## Adjusting biaxial strain in the (001) plane to bring Li2GePbS4 (I-4) to a target band gap

Aim of these runs: find the biaxial strain in the (001) plane at which the band gap of Li2GePbS4 (I-4) comes to 2.10 eV within 0.01 eV. Method: HSE06, program: VASP. The structures were relaxed beforehand with PBEsol, not with the method used here. The settings available to me are -3, -2, -1 and 0 %, and no others.

First run at -2 %: 2.01 eV.

Too low, and the direction is unknown after one run. Second run at -1 %: 2.05 eV.

From a straight line through the last two runs the target should lie at about +0.3 %. At 0 %, the closest I can use, I get 2.10 eV.

That is inside the tolerance, and I need no further runs.